The question here is at which strain along [010] under uniaxial stress the volume per atom of Al2Ga2InAs5 (Cm) reaches 24.511 Å³, within 0.030 Å³, and calculations with PBE in GPAW 26.7.0 are used to answer it. Runs are possible at no settings other than -2, -1, 0, +1 and +2 %, so the question can be answered only to within the spacing of this set.

The search opens with a run at -1 %, which gives 24.661 Å³. It is known that stretching a crystal usually gives it more volume. With the current value too high, this fixes the side on which the search must continue, and the run with -2 % returned 24.528 Å³. This meets the target 24.511 Å³ within the tolerance, which concludes the search after two runs.